This page tracks a search among 12 crystals that contain lutetium. The goal is a band gap of 2.91 eV, give or take 0.10 eV. Candidates are calculated one by one with PBEsol in VASP. The mean nearest-neighbour distance of every candidate is already known from earlier calculations. Here they are.

| candidate | structure | mean nearest-neighbour distance (Å) |
|---|---|---|
| LuB2 | P6/mmm | 2.106 |
| LuY2B6 | R-3m | 2.125 |
| LuYAl2O6 | I-42m | 1.949 |
| LuNbPb2O6 | P4/mmm | 2.169 |
| Lu4As3P | Pm-3m | 2.788 |
| LuAl4In3O12 | R3 | 1.937 |
| LaLu2YO6 | Pmn2_1 | 2.210 |
| LuScBiP | P2_1/m | 2.737 |
| Lu2YAlO6 | R32 | 1.971 |
| Lu2BiP | P4/nmm | 2.694 |
| LuYV2O8 | I-4m2 | 1.802 |
| LuScB2S6 | R-3 | 1.974 |

Among crystals that contain lutetium, a larger mean nearest-neighbour distance mostly goes with a smaller band gap. This comes from earlier results. It helps us pick the next candidate. For LuScBiP, the first candidate, we get 0.00 eV. The value falls short. LuNbPb2O6 has a smaller mean nearest-neighbour distance, namely 2.169 Å. We calculate it and get 0.50 eV. Too low. We move to a smaller mean nearest-neighbour distance and try LuYV2O8 (1.802 Å). The result is 2.88 eV. This is the crystal the search was after. It took three runs to find it.